**Search over biaxial strain in the (001) plane for a target volume per atom in In2SiGeO7 (Cm)**

Our aim was to locate the biaxial strain in the (001) plane at which In2SiGeO7 (Cm) has a volume per atom of 13.305 Å³, allowing a deviation of 0.030 Å³, and we did this through a series of MACE-MPA-0 calculations in MACE. Only the settings -1.5, 0, +1.5 and +3 % were available for runs, and no values between them have been computed.

Our starting point was 0 %, where the calculation gave 12.950 Å³.

Since stretching a crystal usually gives it more volume, and the value found so far was too low, the search shifted to +3 %, where the result was 13.294 Å³.

Since this is within the tolerance, the search was complete.